Volume per atom of Ge2Sn2Te3Se (Cm) as a function of strain along [001] under uniaxial stress

This experiment determines, with revPBE in SIESTA 5.4.2, the strain along [001] under uniaxial stress at which Ge2Sn2Te3Se (Cm) has a volume per atom within 0.02 Å³ of 30.87 Å³. Calculations can be carried out at the following settings only: -3, -2, -1 and 0 %.

The first run is made at -3 % and gives 30.83 Å³. At this stage the result is too low, and stretching a crystal usually gives it more volume. Setting -1 % is therefore run next. It gives 31.18 Å³. The target is bracketed by the runs at -3 % and -1 %. A run at -2 %, inside that range, gives 30.93 Å³. The search ends without a match. Settings -3 % and -2 % are adjacent, and their results bracket the target of 30.87 Å³, yet both fall outside the tolerance. The closest is -3 %, giving 30.83 Å³. Linear interpolation between them places the target at about -2.6 %.